**Search for a target density among crystals of space group Cmmm that contain oxygen**

Which of 12 crystals of space group Cmmm that contain oxygen has a density of 4.677 g/cm³, within 0.200 g/cm³? The density is calculated with PET-OMAD-S in UPET, one candidate at a time. The candidates and their known mean atomic masses are:

```
candidate   mean atomic mass (u)
BiVO4                       54.0
Nb2O5                       38.0
Ba3Zr2HfO9                  61.1
NbW3O8                      64.4
W3O8                        61.8
YNbO4                       41.0
W2MoS8O                     61.3
WMoO6                       47.0
BaCaZr2O6                   45.6
Zr2TiPb3O9                  66.4
HfSnO4                      60.2
MoSO                        48.0
```

For crystals of space group Cmmm that contain oxygen, earlier results link the mean atomic mass to the density: where the mean atomic mass is higher, the density is mostly higher. The choice of candidates follows this.

1. For Ba3Zr2HfO9, the first candidate, the density comes out as 6.986 g/cm³.
2. This is too high, so a crystal with a lower mean atomic mass is next: MoSO, at 48.0 u. It gives 5.698 g/cm³.
3. The target lies below this value, so BaCaZr2O6, at a lower mean atomic mass of 45.6 u, is calculated next: 5.437 g/cm³.
4. The last two results, joined by a straight line, point to a mean atomic mass of about 38.6 u. Nb2O5, at 38.0 u, is the closest left and gives 4.580 g/cm³.

This is the crystal that was looked for, and the search ends.